Screening crystals that contain aluminium for a target minimum direct gap

Sought is the one among 14 crystals that contain aluminium whose minimum direct gap equals 2.90 eV within 0.10 eV. Each candidate is calculated in turn with PBE+D3 using CP2K. Before these calculations, all structures had been relaxed with PBE+D3(BJ).

Known values of mean atomic mass for all candidates:

<table>
<tr><th>candidate</th><th>structure</th><th>mean atomic mass (u)</th></tr>
<tr><td>AlB3N4</td><td>Pmm2</td><td>14</td></tr>
<tr><td>AlGa3B4P4N4</td><td>P-6m2</td><td>29</td></tr>
<tr><td>AlBN2</td><td>Amm2</td><td>16</td></tr>
<tr><td>AlB5PN5</td><td>Amm2</td><td>15</td></tr>
<tr><td>Al2AsPO8</td><td>P222</td><td>24</td></tr>
<tr><td>AlB2N3</td><td>Amm2</td><td>15</td></tr>
<tr><td>Al3Ga5Se8</td><td>P3m1</td><td>66</td></tr>
<tr><td>AlGaO3</td><td>R3m</td><td>29</td></tr>
<tr><td>Al2SeS</td><td>R3m</td><td>41</td></tr>
<tr><td>Al2SeS</td><td>P-6m2</td><td>41</td></tr>
<tr><td>Al2AsNO8</td><td>P222</td><td>23</td></tr>
<tr><td>Al2SbAsO8</td><td>P222</td><td>32</td></tr>
<tr><td>AlAuSe2</td><td>Pmn2_1</td><td>95</td></tr>
<tr><td>AlInSe2</td><td>Cm</td><td>75</td></tr>
</table>

For crystals that contain aluminium, earlier results point to a trend: a higher mean atomic mass mostly comes with a smaller minimum direct gap. The choice of candidates follows it. A first calculation, for AlB2N3, yields a minimum direct gap of 2.60 eV. Since the result is too low, the next candidate has a lower mean atomic mass. AlB3N4, with 14 u, gives 2.83 eV. The target of 2.90 eV is met within the tolerance by this crystal, and no further candidates are needed.